### Matching a target volume per atom within a set of crystals that contain yttrium

To find a crystal with a volume per atom of 13.1 Å³ (tolerance 0.4 Å³) among 12 crystals that contain yttrium, we calculated candidates individually with PBE in VASP. Each candidate's mean atomic mass, known in advance, appears in the table below.

```
candidate	mean atomic mass (u)
Y4P2O3 (P-6m2)	52
TbY2FeGe2 (Pnma)	90
Y4Co9Si5 (R-3m)	57
Y3AlN4 (R-3m)	44
LaYTi2O6 (Pm)	42
YAl2GaO6 (R3)	31
YSc3Al2N6 (C2)	30
SmYCo10 (Pmmm)	69
Y4Bi3Sb (Pm-3m)	138
LuYSc2O6 (I-42m)	45
Y4Ga3BN8 (Pm)	43
LaY3Al8 (C2/m)	52
```

Earlier results for crystals that contain yttrium show that those with a higher mean atomic mass mostly have a larger volume per atom, and this trend guided the choice of candidates.

1. For Y4P2O3, the first candidate, the calculated volume per atom is 18.4 Å³.
2. With the value above the target, we turned to YAl2GaO6, whose mean atomic mass is lower at 31 u, giving 10.3 Å³.
3. Assuming a linear relation between the last two points, the target corresponds to a mean atomic mass of roughly 38 u. Among the candidates left, LaYTi2O6 is closest at 42 u, and it yields 13.2 Å³.

The search among crystals stopped here, with the sought crystal identified after three runs.